Matching a wanted band gap among crystals that contain magnesium

Among 11 crystals that contain magnesium, we search for one with a band gap of 0.8 eV, within 0.1 eV, calculating each candidate in turn with r2SCAN in Quantum ESPRESSO 7.5. A prior relaxation with LDA fixes the crystal structures used here. We already know the mean atomic mass for all candidates. Here are the values.

| candidate | mean atomic mass (u) |
|---|---|
| MgZnO2 (P4/mmm) | 30 |
| MgO (Pm-3n) | 20 |
| MgO (rock salt) | 20 |
| MgS (zinc blende) | 28 |
| MgZnO2 (R-3m) | 30 |
| MgBe2P2 (P-3m1) | 21 |
| MgO (P6_3/mmc) | 20 |
| MgZnO2 (Cmmm) | 30 |
| MgZn2O3 (P3m1) | 34 |
| MgO (zinc blende) | 20 |
| MgZn2CdO4 (P4/mmm) | 41 |

For crystals that contain magnesium, earlier results link the two properties in opposite directions: where the mean atomic mass is higher, the band gap is mostly smaller. That pattern steers the search.

1. The search starts with MgZn2O3. Its band gap is 1.9 eV.
2. Since the value lies above the target, we choose MgZn2CdO4 for its higher mean atomic mass, 41 u. Its result is 0.8 eV.

That matches the target of 0.8 eV, and the search ends after two runs.